We ask at which strain along [100] under uniaxial stress the mean nearest-neighbour distance of SrRuO3 (I4/mcm) reaches 2.0881 Å, within 0.0002 Å, and answer this with PBEsol calculations in VASP 6.6.1. Runs are available at -2.4, -1.2, 0, +1.2 and +2.4 % and at no other settings.

Our first calculation was done at 0 %. It yields 2.0861 Å. The value so far is too low. Since stretching a crystal usually moves its atoms apart, the next run moved to +1.2 %, which gave 2.0875 Å.

We are closer now but not there yet, so we went on to +2.4 % and found 2.0880 Å. This meets the target of 2.0881 Å within the tolerance, which concludes the search.

The table below lists all of the runs described above, in the order in which they were carried out.

```
strain (%)  mean nearest-neighbour distance (Å)
0                                        2.0861
1.2                                      2.0875
2.4                                      2.0880
```